The question is at which biaxial strain in its plane the band gap of GeSe (single layer) comes to 1.328 eV to within 0.020 eV. It is answered by calculations with HSEsol in VASP. The crystal structures had been relaxed beforehand with PBEsol. Calculations can be carried out at the following settings only: -1, 0, +1 and +2 %.

An initial run at 0 % returns 1.213 eV. Below target, direction unknown. Second run at -1 %: 1.078 eV. Estimate (straight line through the last two runs): about +0.9 %. Next run at +1 %, nearest available. Result: 1.316 eV. This is within the tolerance, and the search ends.

The table below records every run in the sequence in which it was made.

```json
[
  {"strain (%)": 0, "band gap (eV)": 1.213},
  {"strain (%)": -1, "band gap (eV)": 1.078},
  {"strain (%)": 1, "band gap (eV)": 1.316}
]
```